**Which of the crystals of three elements has the wanted minimum direct gap?**

The question here is which of 11 crystals of three elements reaches a minimum direct gap of 1.604 eV, give or take 0.070 eV. We calculated the minimum direct gap one candidate at a time, using AM05 in Elk. We did not relax the structures in this step. They had already been relaxed with r2SCAN. For every candidate the mean atomic mass is already known, and we list it here.

| candidate | mean atomic mass (u) |
|---|---|
| SrTiO3 (cubic perovskite) | 37 |
| GaInP2 (P3m1) | 62 |
| Ca2MgTe3 (P-3m1) | 81 |
| AlGa2Sb3 (I-4m2) | 89 |
| AlAgS2 (P-4m2) | 50 |
| AlAgTe2 (P-4m2) | 98 |
| AlAgSe2 (P-4m2) | 73 |
| RbSnI3 (cubic perovskite) | 117 |
| Ge3SnO8 (P2/m) | 39 |
| CsSnI3 (cubic perovskite) | 126 |
| AlGa2As3 (I-4m2) | 65 |

Our choice was guided by earlier results for crystals of three elements, where those with a higher mean atomic mass mostly have a smaller minimum direct gap. First we calculated AlAgTe2: 0.610 eV. This is too low, so next we tried a crystal with a lower mean atomic mass: GaInP2, whose mean atomic mass is 62 u. It gives 0.638 eV. The result is too low. SrTiO3, with a mean atomic mass of 37 u, is a candidate with a lower mean atomic mass, and it gives 2.173 eV. Following a straight line through the last two points, the target should be at a mean atomic mass of roughly 46 u. AlAgS2 (50 u) is the closest remaining candidate, and it gives 1.564 eV. That is close enough, so this is the one.